Finding the biaxial strain in the (001) plane that gives BaTiO3 (cubic perovskite) the wanted in-plane stress

Using PET-MAD-S 1.6 in UPET, we look for the biaxial strain in the (001) plane at which the in-plane stress of BaTiO3 (cubic perovskite) equals -3.778 GPa to within 0.600 GPa. Keep in mind that calculations are available only at -1.5, -0.75, +0.75 and +1.5 %, so the answer has to be one of these settings.

We start at +1.5 % and obtain 4.620 GPa. So far the result is too high. Recall that more stretching needs more tensile stress. Following that, we try -0.75 % next and obtain -2.606 GPa. Continuing in the same direction to -1.5 %, we find -5.406 GPa. No setting meets the tolerance. The target of -3.778 GPa lies between the results for -1.5 % and -0.75 %, which are neighbouring settings, but neither result is close enough. The closer of the two is -0.75 %, with -2.606 GPa. A straight line between the two results reaches -3.778 GPa at about -1.06 %.